We search 11 crystals of four elements for an effective electron mass of 0.88 mₑ, allowing 0.03 mₑ. The candidates are calculated one after another with PBE, using VASP. The table below lists the band gap of every candidate, taken from earlier calculations.

| candidate | band gap (eV) |
|---|---|
| YScIn2N4 (C2/m) | 1.69 |
| BeCd3SeS3 (P3m1) | 0.99 |
| Al5SbAs3P (Imm2) | 1.10 |
| BaPbBr2F2 (R-3m) | 2.78 |
| Zr3HfSi2N8 (Pm) | 1.85 |
| Mg3Cd3SeS5 (P3m1) | 1.65 |
| KNaTe2H2 (Pm) | 2.16 |
| Y2Sc3GaN6 (Cm) | 0.46 |
| Ti2SnPb3O9 (P-3m1) | 2.29 |
| Be3Cd4Te6Se (R3m) | 0.75 |
| LaSc2In2N5 (R3m) | 0.93 |

Among crystals of four elements, a larger band gap mostly goes with a larger effective electron mass, according to earlier results. We use this to choose the next candidate. Our first choice is YScIn2N4, and its effective electron mass is 0.19 mₑ. To bring the value up, we pick a crystal whose band gap is larger: Ti2SnPb3O9, at 2.29 eV. The result is 0.89 mₑ. This is the crystal we were looking for, so the search ends here.